# Finding the biaxial strain in the (001) plane that gives TiN (rock salt) a chosen maximum zone-centre phonon frequency without LO shift

I want to find the biaxial strain in the (001) plane at which TiN (rock salt) has a maximum zone-centre phonon frequency without LO shift of 588.6 cm⁻¹, within 9.0 cm⁻¹. For this I use PET-OMAD-S in UPET 0.3.1. Runs are possible at -4.5, -3, -1.5 and 0 %, and at no other settings.

My first calculation is at 0 %. It gives 535.3 cm⁻¹. Since the first run sat at the edge of the range and fell short, I can only move in one direction. I take -1.5 % and obtain 571.6 cm⁻¹.

That moved in the right direction, though not far enough. The next run is at -4.5 %, further on, and gives 672.0 cm⁻¹. With the target somewhere between the results at -4.5 % and -1.5 %, I choose -3 % next. There I get 618.3 cm⁻¹. No available setting works here. The target of 588.6 cm⁻¹ falls between the results of the neighbours -3 % and -1.5 %, and neither is within the tolerance. The closest is -1.5 % at 571.6 cm⁻¹. Interpolating linearly, I would expect the target at roughly -2.0 %.